Search among 10 crystals of space group Pmmm for a density of states near the Fermi level of 0.43 states/eV per atom, tolerance 0.03 states/eV per atom. Method: LDA in FLEUR, one candidate per run. All geometries come from a prior relaxation with PBEsol.

Candidates and their known mean atomic mass:

```
candidate   mean atomic mass (u)
AlNiCu                        50
Mn2Ni4PdPt                    81
AlFePtRh                      95
Ti2INF2                       46
TiTaPtRu                     131
CoNiPt2                      127
NiRu3                         90
RbLaSi4                       56
ScVH2                         24
MnNiPdPt                     104
```

For crystals of space group Pmmm, earlier results show a trend: those with a higher mean atomic mass mostly have a higher density of states near the Fermi level. The search uses this. The first run is on Mn2Ni4PdPt. It gives 1.19 states/eV per atom. Too high. Next is a crystal with a lower mean atomic mass: Ti2INF2, at 46 u. It gives 0.38 states/eV per atom. A straight line through the last two results puts the target at a mean atomic mass of about 48 u. Of those left, AlNiCu comes nearest (50 u). It gives 0.42 states/eV per atom. This is the crystal that was looked for. The search ends after three runs.